The aim is to find the biaxial strain in the (001) plane at which MnAl2Te4 (Fmm2) has a band gap of 0.87 eV, to within 0.01 eV. The runs use AM05+U in VASP 6.6.1. The structures come from an earlier relaxation with PBEsol. Calculations can be done at -2.4, -1.6, -0.8 and 0 % and at no other setting.

A first run at 0 % comes out at 1.01 eV. We started at the end of the range, and the result came out too high. That leaves settings on one side only. Next is −0.8 %, which gives 0.94 eV. A linear estimate from the last two points puts the target near −1.60 %. We run the closest available setting, −1.6 %, and get 0.87 eV. That matches 0.87 eV within the tolerance, so no more runs are needed.